## Search among crystals of space group Imm2 for a specified electronic permittivity

Question: which of 9 crystals of space group Imm2 has an electronic permittivity of 4.8, within 0.2? The electronic permittivity is calculated for one candidate at a time with PBEsol in the unnamed plane-wave code. Below are the candidates with their minimum direct gap, obtained in earlier calculations.

| candidate | minimum direct gap (eV) |
|---|---|
| Ga5AsP4 | 1.438 |
| Al2Ga2InP5 | 1.322 |
| MgZn2Te3 | 1.516 |
| Al3AsP2 | 1.455 |
| BaHf2PbO6 | 3.855 |
| Na3LiAgBr2Cl3 | 2.953 |
| YScAl2O6 | 3.866 |
| LuYAl2O6 | 4.490 |
| Al3As2P | 1.470 |

Among crystals of space group Imm2, a larger minimum direct gap has mostly gone with a lower electronic permittivity in earlier results, and the search uses this as a guide. Starting with Al3As2P gives an electronic permittivity of 9.1. With the result too high, the search moves to BaHf2PbO6, whose minimum direct gap is 3.855 eV, a larger value. It yields 5.4. From the last two results, a linear estimate calls for a minimum direct gap of roughly 4.242 eV. Next is LuYAl2O6, with 4.490 eV, returning 4.2. A straight line through the last two results puts the target at a minimum direct gap of about 4.173 eV. Of the remaining candidates, YScAl2O6 comes nearest (3.866 eV), and it gives 4.4. After four runs, the search ends without a candidate. The guiding rule and the data collected place the required minimum direct gap between 3.855 eV and 3.866 eV, and no remaining untried candidate lies there. Closest result: YScAl2O6, with 4.4.